The goal is a density of states near the Fermi level of 0.86 states/eV per atom, within 0.02 states/eV per atom. We test 9 films that contain molybdenum one by one, using PBE in Quantum ESPRESSO 7.5.

The mean nearest-neighbour distance of the candidates, from earlier calculations, is listed below.

| candidate | crystal structure | film | mean nearest-neighbour distance (Å) |
|---|---|---|---|
| W4Mo(010) | Fmmm | 6.8 Å | 2.6911 |
| WMoN2(11-20) | P6_3/mmc | 4.3 Å | 2.0774 |
| Ta2CoMo(110) | Heusler | 8.9 Å | 2.6322 |
| TaMo(100) | – | 10 Å, Ta at the surface | 2.6963 |
| TiNiWMo(110) | F-43m | 4.4 Å | 2.4927 |
| MoN(11-20) | WC type | 4.3 Å | 2.0888 |
| HfMoSi(001) | Pnma | 4.1 Å | 2.5890 |
| HfMoN2(11-20) | P-6m2 | 8.9 Å | 2.1231 |
| VNi4Mo(100) | C2/m | 8.4 Å | 2.5024 |

This trend holds for films that contain molybdenum in earlier results: a larger mean nearest-neighbour distance mostly means a higher density of states near the Fermi level. It guides the next choice.

For W4Mo(010), the first candidate, the density of states near the Fermi level is 0.94 states/eV per atom. Too high, so a crystal with a smaller mean nearest-neighbour distance is tried: Ta2CoMo(110), at 2.6322 Å, which gives 0.85 states/eV per atom. This crystal is the one sought, and the search stops.